Matching a wanted formation energy within crystals that contain gallium

Which of 12 crystals that contain gallium has a formation energy of -0.455 eV/atom, within 0.050 eV/atom? The formation energy is calculated with r2SCAN in VASP, one candidate at a time.

The table below gives the mean nearest-neighbour distance of every candidate. These values come from earlier calculations.

| candidate | structure | mean nearest-neighbour distance (Å) |
|---|---|---|
| ScGaIn2N4 | R-3m | 2.237 |
| Al3Ga2P4N | Imm2 | 2.204 |
| GaInAg2O4 | P-3m1 | 2.079 |
| V3Ga | Cmmm | 2.570 |
| YSc4GaN6 | P2/m | 2.236 |
| Zn2GaPN4 | I-4 | 1.785 |
| AlGa2As2P | Cm | 2.395 |
| Ga2InBi2Sb | P3m1 | 2.733 |
| Ga4SbP2N | P-4m2 | 2.286 |
| GaRe3 | Cmcm | 2.619 |
| Ga3In2As5 | R3m | 2.499 |
| Al2GaInP4 | Cm | 2.380 |

Among crystals that contain gallium, earlier results link a larger mean nearest-neighbour distance to a higher formation energy in most cases. This guides the search. First comes GaRe3. Its result is 0.072 eV/atom. This lies above the target. We therefore try Al2GaInP4, whose mean nearest-neighbour distance is smaller, at 2.380 Å. Its result is -0.580 eV/atom. By a straight line through the last two results, the target needs a mean nearest-neighbour distance of about 2.426 Å. We pick AlGa2As2P, whose mean nearest-neighbour distance of 2.395 Å is closest. It gives -0.534 eV/atom. Since the result is too low, Ga3In2As5 comes next. Its mean nearest-neighbour distance of 2.499 Å is larger. The calculation gives -0.400 eV/atom. The search ended without a match. The results so far and the search rule place the wanted crystal at a mean nearest-neighbour distance between 2.395 Å and 2.499 Å. No untried candidate falls in that range. The closest result was that of Ga3In2As5, at -0.400 eV/atom.